Finding the strain along [11-20] under uniaxial stress that gives ZnHgS2 (P3m1) the wanted density

At which strain along [11-20] under uniaxial stress does the density of ZnHgS2 (P3m1) reach 5.800 g/cm³, within 0.006 g/cm³? We answer this with calculations using SevenNet-l3i5 in SevenNet. We can only run the calculations at the following settings: -3, -1.5, 0, +1.5 and +3 %. Values in between are not available.

The first run, at 0 %, gives 5.827 g/cm³. So far the value is too high. Here some physics helps: stretching a crystal usually lowers its density. Following that, we try +3 % and get 5.775 g/cm³. Following a straight line through the last two runs, the target should be at about +1.6 %. So we try +1.5 %, the nearest available setting, and get 5.800 g/cm³. We have hit the target of 5.800 g/cm³ closely enough, so no more runs are needed. In total the search took three runs.